From 15 crystals that contain germanium, a crystal is to be identified whose effective hole mass is 0.87 mₑ, within 0.03 mₑ. The effective hole mass is obtained one candidate at a time from LDA calculations in FLEUR MaX-R8.1. The geometries used here come from a relaxation carried out beforehand with rev-vdW-DF2.

For each candidate, the band gap has already been calculated. The values are as follows.

\begin{tabular}{lrr}
\hline
candidate & structure & band gap (eV) \\
\hline
Ge2Sb2S5 & P-3m1 & 0.31 \\
GeBi3SbTe7 & P3m1 & 0.31 \\
ZnGeO2 & P4/nmm & 1.15 \\
Sc2Ge2S5 & P-3m1 & 0.86 \\
GeBiSb3S7 & P3m1 & 0.30 \\
ScGe2SbS5 & P3m1 & 0.73 \\
MgGe2SnO4 & I4mm & 0.88 \\
ZrGeCl6 & P-31m & 2.35 \\
GeBi2Sb2I2 & R-3m & 0.34 \\
GeBi2Sb2S7 & P-3m1 & 0.35 \\
Ge3SnS4 & Pm & 0.88 \\
Ge2SeS & Pmn2\_1 & 0.73 \\
GeBiSbTe4 & R3m & 0.33 \\
Ge3SnSe2S2 & Pm & 0.72 \\
Sc2Ge2Se5 & P-3m1 & 0.71 \\
\hline
\end{tabular}

Among crystals that contain germanium, a larger band gap has in earlier results mostly gone with a larger effective hole mass, and the search is guided accordingly.

1. For Ge2SeS, the first candidate, the calculation gives 0.31 mₑ.
2. As the value falls short of the target, the next candidate should have a larger band gap. This is ZrGeCl6, at 2.35 eV, which gives 0.86 mₑ.

The result matches the target of 0.87 mₑ within the tolerance, so this crystal is the one looked for, found after two runs.